# Finding the biaxial strain in the (0001) plane that gives ZrHfCN (P-6m2) the density we want

To find the biaxial strain in the (0001) plane at which the density of ZrHfCN (P-6m2) comes to 10.294 g/cm³ (within 0.020 g/cm³), I did a series of AM05 calculations with SIESTA. For the setting itself, the options are limited to -3, -2, -1 and 0 %.

Starting at 0 %, the calculation gave 10.138 g/cm³. With the current value too low, and given that stretching a crystal usually lowers its density, the sensible next step was -1 %. It produced 10.300 g/cm³. This lands close enough to the target of 10.294 g/cm³, and the search ended after two runs. Interpolating between the runs, exactly 10.294 g/cm³ would be reached at about -0.96 %.